# Search over pressure for a target lattice parameter b of SiGeC (Ima2)

Target: a lattice parameter b of 4.85 Å (tolerance 0.02 Å) for SiGeC (Ima2), to be reached by adjusting the pressure. Method SOGGA, code VASP 6.6.1. The available settings are 0, 3, 6 and 9 GPa, and runs at any other setting are not possible.

A first calculation at 0 GPa yields 5.18 Å.

The search moves to 6 GPa, because the value is too high and pressure usually shortens the lattice parameters. At 6 GPa the result is 4.93 Å.

The last two results, joined by a straight line, reach the target at about 7.9 GPa. At 9 GPa, the nearest available setting, the result is 4.86 Å.

This is within the tolerance, and the search ends after three runs.